### Search over biaxial strain in the (001) plane for a set density of VAg3O4 (C2/c)

The question is which biaxial strain in the (001) plane brings the density of VAg3O4 (C2/c) to 6.420 g/cm³, within 0.010 g/cm³. Calculations with PBEsol in VASP answer it. The available settings are -1.5, 0, +1.5 and +3 %. No others can be run.

The search starts at 0 %. The result is 6.513 g/cm³. So far the result is too high. Since stretching a crystal usually lowers its density, the next setting is +3 %. It gave 6.314 g/cm³. A straight line through the last two results points to roughly +1.4 %. The next run uses +1.5 %, the nearest setting. It yields 6.417 g/cm³. This is within the tolerance. The search ends.

All runs appear below in the order in which they were made.

| strain (%) | density (g/cm³) |
|---|---|
| 0 | 6.513 |
| 3 | 6.314 |
| 1.5 | 6.417 |